The target is a refractive index at 589 nm with excitons of 2.108, with a tolerance of 0.020, among 13 crystals of four elements. Each candidate is calculated in turn with HSE06+BSE in VASP. For the crystal structures, a prior relaxation with HSE06 was used.

The mean atomic mass is already known for every candidate and is listed below.

| candidate | structure | mean atomic mass (u) |
|---|---|---|
| LaLuGa2O6 | R32 | 55 |
| La3LuAl4O12 | Im-3m | 45 |
| Sr2ZrHfO6 | I4/m | 54 |
| Hf2SiSnO8 | Immm | 53 |
| CaHf2PbO6 | Imm2 | 70 |
| Li6PBrO5 | F-43m | 18 |
| Sr2NbAlO6 | P4/mmm | 39 |
| Zr2TiSnO8 | C222 | 40 |
| Sr2TaAlO6 | P4/mmm | 48 |
| ZrTiZn2O6 | R3 | 37 |
| Ca3NbVO8 | Cm | 30 |
| Sc2InCu3O6 | C2/m | 41 |
| Ba2TaAsO6 | Fm-3m | 63 |

Within crystals of four elements, earlier results point to a higher refractive index at 589 nm with excitons for those with a higher mean atomic mass, in most cases. This serves as a guide in the search.

For Li6PBrO5, the first candidate, the result is 1.774. Since the value is below the target, a candidate with a higher mean atomic mass is chosen: Zr2TiSnO8, at 40 u. Its result is 2.112. This is the crystal that was looked for, so the search ends here.